## Setting the volume per atom of Mn2TeS (R-3m) through the strain along [0001] under uniaxial stress

Using PBEsol in VASP, I looked for the strain along [0001] under uniaxial stress that brings the volume per atom of Mn2TeS (R-3m) to 18.238 Å³, to within 0.030 Å³. I should say that runs are possible at -2.4, -1.2, 0, +1.2 and +2.4 % and at nothing in between.

At 0 %, the first calculation gave 17.981 Å³. The value so far is too low. Since stretching a crystal usually gives it more volume, the next setting belongs on the side that corrects this, so I tried +2.4 %, which gives 18.242 Å³. This result is close enough to 18.238 Å³, so no further runs are needed. The search took two runs in total.